At which strain along [010] under uniaxial stress does the uniaxial stress of Fe4Co3Ni (Cmmm) reach 0.52 GPa, within 0.10 GPa? I answer this question with PBE calculations in VASP. For this question, I am limited to -1.5, -0.75, +0.75 and +1.5 %.

I begin at -1.5 %, which gives -1.24 GPa. My result is too low at this point. Since more stretching needs more tensile stress, the next setting should be -0.75 %. It gives -0.61 GPa. A straight line through the last two runs reaches the target at about +0.60 %. The nearest setting available is +0.75 %, which gives 0.58 GPa. That is close enough to the target of 0.52 GPa, and I stop after three runs.

For reference, here are all the runs from this section, in the order I carried them out.

| strain (%) | uniaxial stress (GPa) |
|---|---|
| -1.5 | -1.24 |
| -0.75 | -0.61 |
| 0.75 | 0.58 |